Biaxial strain in the (0001) plane needed for a chosen minimum direct gap in W3MoS8 (R3m)

We look for the biaxial strain in the (0001) plane at which W3MoS8 (R3m) has a minimum direct gap of 1.90 eV. A deviation of up to 0.01 eV is accepted. Each run is a GLLB-SC calculation with GPAW 26.7.0. All calculations start from structures relaxed with PBE+D3(BJ). Only the settings -2.25, -1.5, -0.75 and 0 % are available for runs.

The first run, at 0 %, gives 2.04 eV. The opening run used one end of the settings. Its value is above what we want. Only the settings on one side can help now. With -1.5 %, the result is 1.93 eV. The last two runs suggest, by a straight line, a setting of about -1.91 %. The closest we can use is -2.25 %. It gives 1.90 eV. This value is close enough to the target of 1.90 eV. The search took three runs.